Which of the crystals of space group P4/mmm that contain chlorine has the wanted volume per atom

Target volume per atom: 42.550 Å³, within 1.000 Å³. Candidates: 14 crystals of space group P4/mmm that contain chlorine. Calculated one by one, MACE-MPA-0, MACE. Each candidate's mean atomic mass is already available. Here it is.

```
candidate   mean atomic mass (u)
YbBi2ClO4                     86
CsPbBr2Cl                    107
K2HgSnCl6                     61
Li2ClF                        17
Cs2SnPbCl6                    80
K2PtCl4                       59
MgZr2N3Cl                     41
Rb2PdCl4                      60
In3ClO4                       55
Li6S2ICl                      27
Tl2PdCl4                      94
CsCaI2Cl                      92
ErBi2ClO4                     86
CsSrI2Cl                     102
```

Among crystals of space group P4/mmm that contain chlorine, earlier results link a higher mean atomic mass to a larger volume per atom in most cases. The choice follows this. Started with MgZr2N3Cl. Got 13.894 Å³. Too low a result points to a higher mean atomic mass, and CsSrI2Cl, at 102 u, is calculated next, yielding 48.223 Å³. Linear estimate for mean atomic mass: 92 u. CsCaI2Cl is closest among those left, with 92 u. Value 43.014 Å³. The crystal we looked for is found. The search ends.